Solution: choosing the biaxial strain in its plane that gives In2TeSe (single layer) its wanted mean nearest-neighbour distance

Problem: at which biaxial strain in its plane does the mean nearest-neighbour distance of In2TeSe (single layer) reach 2.766 Å, within 0.001 Å? Calculations with r2SCAN in the unnamed code answer this. The setting must be one of 0, +0.75, +1.5 and +2.25 %, as no other runs are possible.

Run one is made at 0 % and gives 2.749 Å.

The value so far is too low. Since stretching a crystal usually moves its atoms apart, the next setting is +0.75 %, which gives 2.755 Å.

A straight line through the last two runs reaches the target at about +2.13 %. The nearest available setting is +2.25 %, which gives 2.768 Å.

With the target between the results at +0.75 % and +2.25 %, a setting in between, +1.5 %, gives 2.762 Å.

As the target of 2.766 Å sits between the results of the neighbouring settings +1.5 % and +2.25 % and neither is within the tolerance, no setting fits. +2.25 % is the closer of the two, at 2.768 Å. Drawing a straight line between the two results, the target would be met at about +2.00 %.